# Tuning the volume per atom of CrNi2Mo (P4/mmm) by biaxial strain in the (001) plane

At which biaxial strain in the (001) plane does the volume per atom of CrNi2Mo (P4/mmm) come to 11.99 Å³, within 0.03 Å³? I used PET-MAD-S 1.6 calculations in UPET to find out. Only the settings -2.4, -1.2, 0, +1.2 and +2.4 % are open to calculation here.

My first run was at −1.2 %, and the result is 11.68 Å³. So far the value is too low. Since stretching a crystal usually gives it more volume, I moved to 0 %, which gives 11.84 Å³. Drawing a straight line through the last two points puts the target at about +1.1 %. At +1.2 %, the closest available setting, the result is 11.98 Å³. The result meets the target of 11.99 Å³ within the tolerance, so the search ends after three runs.

For reference, I give every run in the table below, in the order of calculation.

| strain (%) | volume per atom (Å³) |
|---|---|
| −1.2 | 11.68 |
| 0 | 11.84 |
| 1.2 | 11.98 |